**Finding the share of P replaced by Sb that gives InP (zinc blende) a chosen density**

The question here is at which share of P replaced by Sb the density of InP (zinc blende) reaches 5.652 g/cm³, within 0.050 g/cm³. We answer it with PET-OMAD-S calculations in UPET. The available settings are limited to 0, 25, 50, 75 and 100 %.

Our first try is at 75 %, which gives 5.540 g/cm³. Since the value is too low and one run shows no direction, we add a run at 50 %. It comes out at 5.342 g/cm³. A linear estimate from the last two runs points to about 89 %. The nearest setting we can use is 100 %, and it gives 5.677 g/cm³. That is within the tolerance, so the search ends here.